## Finding the strain along [110] under uniaxial stress that brings InP (zinc blende) to a chosen mean nearest-neighbour distance

At which strain along [110] under uniaxial stress does the mean nearest-neighbour distance of InP (zinc blende) reach 2.536 Å, within 0.001 Å? Calculations with Vashishta in LAMMPS answer this. Each candidate setting must come from this list: -1.5, -1, -0.5 and 0 %.

The first run, at 0 %, gives 2.541 Å. The current value is too high. It is known that stretching a crystal usually moves its atoms apart, so the search shifts to -0.5 % and finds 2.538 Å. A straight line through the last two runs reaches the target at about -0.83 %. The nearest available setting is -1 %, and it gives 2.535 Å. That is within the tolerance, so the search stops here.